**A target lattice parameter b for Si2GeC (Pm): search over the pressure**

The lattice parameter b of Si2GeC (Pm) is to be brought to 3.430 Å, within 0.002 Å. The required pressure is found by runs with PBEsol, done in VASP 6.6.1. Only the settings 0, 1.5, 3 and 4.5 GPa are available for runs.

A first run at 0 GPa gives 3.461 Å. The present value is too high. The side to search is set by a known relation: pressure usually shortens the lattice parameters. Accordingly 3 GPa is used. It yields 3.429 Å. The result is close enough to 3.430 Å, and the search is complete.